To identify which of 10 crystals that contain nitrogen reaches a minimum direct gap of 1.0 eV within 0.1 eV, the minimum direct gap is calculated candidate by candidate with PW91 as implemented in FLEUR. The crystal structures had previously been relaxed with r2SCAN.

The mean atomic mass is already known for each candidate and is listed in the following table.

| candidate | mean atomic mass (u) |
|---|---|
| NbAgN2 (R-3m) | 57 |
| Sc5In2N7 (C2/m) | 39 |
| Ga3InN4 (P3m1) | 48 |
| Sc2AlN3 (Immm) | 26 |
| AlBN2 (R3m) | 16 |
| Ga3AlN4 (P3m1) | 37 |
| AlN (P6_3/mmc) | 20 |
| LiNbN2 (R-3m) | 32 |
| RbNbN2 (R-3m) | 52 |
| NaNbN2 (R-3m) | 36 |

In earlier results for crystals that contain nitrogen, crystals with a higher mean atomic mass were mostly found to have a smaller minimum direct gap, and this was taken into account in choosing the next candidate.

For AlBN2, the first crystal calculated, the minimum direct gap comes out as 4.1 eV.

This result is too high, so a crystal with a higher mean atomic mass is taken next: RbNbN2, with a mean atomic mass of 52 u. It gives 1.3 eV.

A linear estimate from the two most recent results suggests a mean atomic mass of roughly 56 u. The closest candidate left is NbAgN2, at 57 u, which yields 1.1 eV.

The target of 1.0 eV is reached within the tolerance, and the search was completed after three runs with this crystal.